Screening crystals that contain scandium for a target formation energy

We seek a crystal with a formation energy of −3.2408 eV/atom, within 0.1000 eV/atom, among 12 crystals that contain scandium. Each candidate is calculated in turn with r2SCAN, using VASP. The mean nearest-neighbour distance of every candidate is known from earlier calculations. The following table collects these values.

```json
[
  {"candidate": "Sc3Al2InN6", "structure": "Pmm2", "mean nearest-neighbour distance (Å)": 2.1309},
  {"candidate": "ScHfGa4", "structure": "Pmmm", "mean nearest-neighbour distance (Å)": 2.6233},
  {"candidate": "ScTlAg2S4", "structure": "I-4", "mean nearest-neighbour distance (Å)": 2.4949},
  {"candidate": "LaSc2AlO6", "structure": "Pmn2_1", "mean nearest-neighbour distance (Å)": 1.9509},
  {"candidate": "ScTaNbAlO8", "structure": "Cm", "mean nearest-neighbour distance (Å)": 1.8998},
  {"candidate": "Y3Sc4N7", "structure": "R-3m", "mean nearest-neighbour distance (Å)": 2.3221},
  {"candidate": "ScAlAs2", "structure": "P4/mmm", "mean nearest-neighbour distance (Å)": 2.6836},
  {"candidate": "ScInO3", "structure": "C2/m", "mean nearest-neighbour distance (Å)": 2.0568},
  {"candidate": "YSc2N3", "structure": "P2_1/m", "mean nearest-neighbour distance (Å)": 2.2665},
  {"candidate": "KScHf2O6", "structure": "P4/mmm", "mean nearest-neighbour distance (Å)": 2.1657},
  {"candidate": "Sc3Ti2N3O4", "structure": "I-4m2", "mean nearest-neighbour distance (Å)": 1.9835},
  {"candidate": "LiScF4", "structure": "R-3m", "mean nearest-neighbour distance (Å)": 2.1031}
]
```

The choice among candidates rests on a trend seen earlier for crystals that contain scandium. There, a higher formation energy mostly accompanies a larger mean nearest-neighbour distance.

The calculation begins with YSc2N3 and yields −2.1041 eV/atom. Too high a value calls for a smaller mean nearest-neighbour distance. The candidate Sc3Ti2N3O4, with 1.9835 Å, is calculated next and gives −2.4650 eV/atom. This result is too high. A crystal with a smaller mean nearest-neighbour distance is taken next. This is ScTaNbAlO8, with a mean nearest-neighbour distance of 1.8998 Å, and it gives −3.2821 eV/atom. This is the crystal that was looked for. No further candidate needs to be examined.